Using HSE06 in the unnamed code, candidates from 9 crystals that contain cadmium are calculated one after the other until one has a band gap within 0.100 eV of 2.266 eV. No relaxation was part of these runs. The structures had already been relaxed with r2SCAN.

Below, each candidate with its mean atomic mass, which is known beforehand.

```
candidate    structure  mean atomic mass (u)
La2CdSiO6          R-3                 51.43
Al4CdAs4Te         R3m                 64.76
Al4CdAs4S          R3m                 55.21
Sr2CdWO6          I4/m                 56.75
Cd2Hg2Te3Se       P3m1                135.97
CdSnO3             R32                 55.82
SrCdSn2P4          I-4                 70.17
Cd2SiGeN4          I-4                 47.70
Al4CdAs4Se         R3m                 59.90
```

Within crystals that contain cadmium, earlier results mostly pair a higher mean atomic mass with a smaller band gap. The selection follows this.

Starting with La2CdSiO6, the result is 5.494 eV.

Above target, so the next pick is Cd2Hg2Te3Se, whose mean atomic mass, 135.97 u, is higher. Result: 0.247 eV.

With the value too low, SrCdSn2P4 comes next for its lower mean atomic mass of 70.17 u, and it gives 0.984 eV.

Below target, so the next pick is Al4CdAs4S, whose mean atomic mass, 55.21 u, is lower. Result: 2.271 eV.

This is the crystal we were looking for, so the search stops here.